HfMoN2 (P-6m2): shear strain between [11-20] and [1-100] required for a target mean nearest-neighbour distance

For HfMoN2 (P-6m2), the shear strain between [11-20] and [1-100] giving a mean nearest-neighbour distance of 2.0322 Å within 0.0030 Å is located with MACE-MPA-0 calculations in MACE. The accessible settings are limited to 0, +1.5, +3 and +4.5 %.

The first run, at +4.5 %, gives 2.0226 Å. The value from the first run, made at an extreme setting, is below the target. The search therefore moves to the settings on one side, starting with +1.5 %, which gives 2.0306 Å. The result matches the target of 2.0322 Å within tolerance, and no further runs are needed.